The question is at which biaxial strain in the (001) plane the volume per atom of Ta3N5 (Cmcm) reaches 12.76 Å³, within 0.03 Å³. Calculations with PET-OMat-S in UPET 0.3.1 answer it. Runs can be carried out at -1.6, -0.8, 0, +0.8 and +1.6 % and at no other settings.

The first run is at 0 %. It gives 13.01 Å³. At this point the value is too high. The relevant fact is that stretching a crystal usually gives it more volume. This points to -1.6 % as the next setting. The run gives 12.76 Å³. This is within the tolerance of the target. The search stops here.